Which of 14 crystals of two elements has a Fermi velocity of 1.39 ×10⁵ m/s, within 0.09 ×10⁵ m/s? The Fermi velocity is calculated with revPBE in VASP, one candidate at a time. Before these calculations, all structures had been relaxed with PBE. For each candidate, the mean atomic mass is known in advance:

| candidate | mean atomic mass (u) |
|---|---|
| Ni2Pd (P-3m1) | 75 |
| Co3Rh (Cu3Au type) | 70 |
| InSb (I-4m2) | 118 |
| Ru3Mo (P-6m2) | 100 |
| FeNi (C2/m) | 57 |
| FeSi (rock salt) | 42 |
| NiCu (R-3m) | 61 |
| VO2 (fluorite) | 28 |
| Co3Rh (Cmmm) | 70 |
| FeNi3 (Cu3Au type) | 58 |
| NiPt (P4/mmm) | 127 |
| Fe3Pt (Cu3Au type) | 91 |
| WMo3 (P4/mmm) | 118 |
| Co3Rh (P-6m2) | 70 |

Among crystals of two elements, a higher mean atomic mass has mostly gone with a higher Fermi velocity in earlier results. The search uses this to pick the next candidate.

1. The first candidate is Co3Rh (Cmmm), with a Fermi velocity of 2.84 ×10⁵ m/s.
2. With the value too high, the next candidate is FeNi, with a lower mean atomic mass (57 u). It yields 2.76 ×10⁵ m/s.
3. Too high, so the search moves to a lower mean atomic mass. FeSi, with 42 u, gives 2.60 ×10⁵ m/s.
4. This is too high, so a crystal with a lower mean atomic mass is next: VO2, at 28 u. It gives 1.42 ×10⁵ m/s.

This crystal satisfies the target, and no further candidates are needed.